This search goes through 11 crystals of space group P-3m1 to find one with a maximum zone-centre phonon frequency without LO shift of 727 cm⁻¹, within 20 cm⁻¹. The maximum zone-centre phonon frequency without LO shift is calculated with PBE in VASP, one candidate at a time.

Since the mean nearest-neighbour distance of each candidate was calculated earlier, we can list it right away:

| candidate | mean nearest-neighbour distance (Å) |
|---|---|
| Ti2CN | 2.15 |
| Ni2Pd | 2.51 |
| CsAu3O2 | 2.36 |
| LuF3 | 2.20 |
| KAu3O2 | 2.33 |
| Ta2VC3 | 2.18 |
| Cd2SnSe3 | 2.91 |
| NbMoN2 | 2.20 |
| SrMg2P2 | 2.72 |
| RbAu3O2 | 2.34 |
| Al3Cu2 | 2.48 |

What do earlier results for crystals of space group P-3m1 tell us? Mostly, a larger mean nearest-neighbour distance goes together with a lower maximum zone-centre phonon frequency without LO shift, and we will let this guide the choice.

As a first try, KAu3O2 gives 524 cm⁻¹.

This is too low, so a crystal with a smaller mean nearest-neighbour distance is taken next: Ta2VC3, with 2.18 Å. It gives 660 cm⁻¹.

Because the result is too low, we choose Ti2CN, whose mean nearest-neighbour distance of 2.15 Å is smaller. Its result is 720 cm⁻¹.

This crystal matches the target, which ends the search after three runs.